Finding the pressure that gives TaNbO5 (Pm) the wanted minimum direct gap

The goal is a minimum direct gap of 3.330 eV for TaNbO5 (Pm), with a tolerance of 0.080 eV, and the setting we vary is the pressure. Each run is an r2SCAN+rVV10 calculation in VASP 6.6.1. Before these calculations, the crystal structures had already been relaxed with r2SCAN. We can only run the calculation at a fixed set of settings, namely 0, 2.5, 5 and 10 GPa.

Starting at 10 GPa, the result is 3.492 eV.
So the opening run was at the edge of the range, and it gave too high a value. There is no room to go further out, which means every remaining candidate is on one side. We take 2.5 GPa next and get 2.946 eV.
The runs at 2.5 GPa and 10 GPa lie on either side of the target. A setting in between, 5 GPa, gives 3.117 eV.
Between 5 GPa and 10 GPa there is no other setting to try, and the target of 3.330 eV lies between their results. Neither is within the tolerance. The best we have is 10 GPa, with 3.492 eV. A straight-line interpolation suggests the target would sit near 7.8 GPa.